Which of 12 crystals that contain zirconium has a density of 8.2 g/cm³, within 0.2 g/cm³? The density is calculated for one candidate at a time. The calculations use PET-OMat-S in UPET. The mean atomic mass is already available for all candidates. The table gives it.

```
candidate,mean atomic mass (u)
Zr2NiPd (P4/mmm),87
Zr4ZnPt (C2/m),104
ZrO2 (P2_1/c),41
ZrTiCo2Sb2 (P-4m2),83
Zr2HfTiO8 (P-4m2),45
Zr3Hf (Cu3Au type),113
ZrSiO4 (F-43m),31
ZrHfCo4Si4 (C2/m),62
ZrTi2WSi4 (Pmmm),60
Cs2ZrPCl (P-6m2),85
Zr3C2N (P-31m),52
Zr2Ta3NbN3 (Cm),96
```

For crystals that contain zirconium, earlier results link two properties. When the mean atomic mass is higher, the density is mostly higher. The search follows this trend.

Cs2ZrPCl is calculated first. The result is 3.5 g/cm³. That is too low. So the next crystal should have a higher mean atomic mass. The choice is Zr4ZnPt, with a mean atomic mass of 104 u. It gives 8.5 g/cm³. A straight line through the last two results puts the target at a mean atomic mass of about 103 u. Among the crystals left, Zr2Ta3NbN3 comes nearest, at 96 u. It gives 11.1 g/cm³. Zr2Ta3NbN3 shows the limits of the guide. Its result is further from the target. The mean atomic mass does not explain everything. The search goes on. Since the value lies above the target, the search picks Zr2NiPd, whose mean atomic mass of 87 u is lower. It gives 8.2 g/cm³. The search ends here. This crystal is the one sought.